A screen of crystals that contain ruthenium for a desired density

Among 13 crystals that contain ruthenium, the search is for a crystal with a density of 5.645 g/cm³, within 0.400 g/cm³, and the candidates are taken one by one and calculated with SCAN using GPAW.

Already known for each candidate is the mean atomic mass, which the following table lists.

```
candidate,structure,mean atomic mass (u)
RuSi2,fluorite,52
RuMoGe,P-6m2,90
TaRu,CsCl type,141
BaRu2As2,I4/mmm,98
HfRu3,Cu3Au type,120
TiAlIrRu,F-43m,92
TiRu,CsCl type,74
TiTaRu2,Heusler,108
TaRuGe,P-6m2,118
IrRu,P-3m1,147
TaPtRu2,Heusler,145
Sr2HfRuO6,I4/m,55
Al2Ru,antifluorite,52
```

Earlier results for crystals that contain ruthenium show that those with a higher mean atomic mass mostly have a higher density, and this trend guides the choice of candidates.

1. The first candidate is TiRu, and its density is calculated to be 8.627 g/cm³.
2. With the value too high, the next choice is RuSi2, which has a lower mean atomic mass of 52 u and gives 5.869 g/cm³.

This crystal thus meets the target of 5.645 g/cm³, which concludes the search.